Which of 13 crystals of space group I-4m2 that contain carbon has a mean nearest-neighbour distance of 2.134 Å, to within 0.020 Å? The mean nearest-neighbour distance is obtained candidate by candidate from PET-OMat-S calculations in UPET. The candidates and their previously known mean atomic mass are as follows.

```json
[
  {"candidate": "Ti2V2CN", "mean atomic mass (u)": 37.27},
  {"candidate": "TiMoC", "mean atomic mass (u)": 51.94},
  {"candidate": "Si2PbC3", "mean atomic mass (u)": 49.90},
  {"candidate": "Si2SnC3", "mean atomic mass (u)": 35.15},
  {"candidate": "Lu2H2C", "mean atomic mass (u)": 72.79},
  {"candidate": "Ta2Ge2SnC", "mean atomic mass (u)": 106.31},
  {"candidate": "CrMoC", "mean atomic mass (u)": 53.32},
  {"candidate": "GeSn3C2", "mean atomic mass (u)": 75.46},
  {"candidate": "VMnC", "mean atomic mass (u)": 39.30},
  {"candidate": "Ti4CN", "mean atomic mass (u)": 36.25},
  {"candidate": "Ge2Sn3C", "mean atomic mass (u)": 85.57},
  {"candidate": "Si2GeC3", "mean atomic mass (u)": 27.47},
  {"candidate": "LuFeNiB2C", "mean atomic mass (u)": 53.86}
]
```

Among crystals of space group I-4m2 that contain carbon, a higher mean atomic mass has in earlier results mostly gone together with a larger mean nearest-neighbour distance, and the selection follows this relation.

1. For the first candidate, LuFeNiB2C, the calculation gives 1.853 Å.
2. As the result falls short of the target, the next candidate has a higher mean atomic mass. This is Ge2Sn3C, at 85.57 u, which gives 2.488 Å.
3. By a linear estimate, the target corresponds to a mean atomic mass of about 67.89 u. Lu2H2C, whose mean atomic mass of 72.79 u is nearest among the remaining candidates, yields 2.146 Å.

This crystal thus meets the target of 2.134 Å within the tolerance and ends the search after three runs.